## Search over biaxial strain in the (001) plane for a chosen volume per atom of Al3GaIn2N6 (Cm)

The target was a volume per atom of 11.91 Å³ for Al3GaIn2N6 (Cm), within 0.02 Å³, reached by varying the biaxial strain in the (001) plane. The calculations used PBEsol in VASP. Runs were possible only at -2.25, -1.5, -0.75 and 0 %.

At 0 %, the first run gave 12.13 Å³. The last value came out too high. As stretching a crystal usually gives it more volume, the appropriate side was clear, and -0.75 % produced 12.02 Å³. From a straight line through the last two points, the target lay at about -1.50 %. A run at the nearest available setting, -1.5 %, returned 11.91 Å³. The result fell inside the tolerance, so no further runs were made. The search took three runs.